The aim is a transverse strain of 0.7 % (tolerance 0.1 %) for AgGaS2 (I-42d), to be reached by varying the strain along [001] under uniaxial stress. Calculations use PET-MAD-S 1.6 in UPET. The accessible settings are restricted to -1.5, -0.75, +0.75 and +1.5 %.

At +0.75 %, the initial calculation yields -0.3 %.

The value obtained so far is too low. It is known that a crystal that is stretched in one direction usually shrinks across it, so the search moves to -1.5 % and obtains 0.6 %.

The result is close enough to the target of 0.7 %, so no further runs are needed.